The search covers 12 crystals that contain tantalum and seeks a formation energy of −0.6452 eV/atom, within 0.0200 eV/atom. Each step is one PET-OMat-S calculation in UPET 0.3.1. Table: mean nearest-neighbour distance for each candidate, from earlier calculations.

```
candidate      structure  mean nearest-neighbour distance (Å)
TaWN2                 Cm                                1.990
TaW2Mo             F-43m                                2.776
ZrTi2TaSi4          Pmmm                                2.605
TaNiSi2           I4/mmm                                2.594
Ta3AlCo8             R3m                                2.474
TaAgRu2          Heusler                                2.731
TaWN2              P-3m1                                2.217
TaNiSiGe              Pm                                2.440
TaC            rock salt                                2.239
TaIrSn      half-Heusler                                2.697
TiTaCo9W            P3m1                                2.525
Ti2TaC3             Immm                                2.182
```

Since earlier results for crystals that contain tantalum mostly pair a larger mean nearest-neighbour distance with a higher formation energy, the search is guided by the mean nearest-neighbour distance.

TaW2Mo is calculated first and gives −0.1073 eV/atom. The value exceeds the target, so the choice moves to a smaller mean nearest-neighbour distance. TaC (2.239 Å) gives −0.6388 eV/atom. This is the crystal sought, and the search stops here after two runs.